# Crystals that contain lead screened for a target formation energy

The aim is to identify, among 11 crystals that contain lead, one with a formation energy of -1.31 eV/atom (within 0.09 eV/atom), calculating candidates one after another with PBEsol in Quantum ESPRESSO. Each candidate's mean nearest-neighbour distance has been obtained in earlier calculations. The values are summarised in the following table.

```json
[
  {"candidate": "BaNb2PbO6", "structure": "P4/mmm", "mean nearest-neighbour distance (Å)": 2.1944},
  {"candidate": "KCaNbPbO6", "structure": "F-43m", "mean nearest-neighbour distance (Å)": 2.1650},
  {"candidate": "Au2PbP2", "structure": "Cmcm", "mean nearest-neighbour distance (Å)": 2.3884},
  {"candidate": "TiRePb2O6", "structure": "Fm-3m", "mean nearest-neighbour distance (Å)": 2.1259},
  {"candidate": "CdAg2Pb", "structure": "F-43m", "mean nearest-neighbour distance (Å)": 3.0003},
  {"candidate": "Sr2GePbO6", "structure": "Fm-3m", "mean nearest-neighbour distance (Å)": 2.1022},
  {"candidate": "GePb4Te4Se", "structure": "R3m", "mean nearest-neighbour distance (Å)": 3.0731},
  {"candidate": "MgPbSeC", "structure": "R3m", "mean nearest-neighbour distance (Å)": 2.3180},
  {"candidate": "Mg2PtPb", "structure": "P6_3/mmc", "mean nearest-neighbour distance (Å)": 2.7243},
  {"candidate": "PbSbAsO6", "structure": "P312", "mean nearest-neighbour distance (Å)": 1.9645},
  {"candidate": "Si5Ge3PbC3", "structure": "P3m1", "mean nearest-neighbour distance (Å)": 2.2142}
]
```

For crystals that contain lead, earlier results indicate that the formation energy is mostly higher where the mean nearest-neighbour distance is larger. This relation was used to choose candidates.

1. For Si5Ge3PbC3, the first candidate, the result is 0.14 eV/atom.
2. As the value is above the target, PbSbAsO6 is chosen next for its smaller mean nearest-neighbour distance of 1.9645 Å, and it gives -1.36 eV/atom.

Hence this crystal is the one being looked for, and no further candidates need to be examined.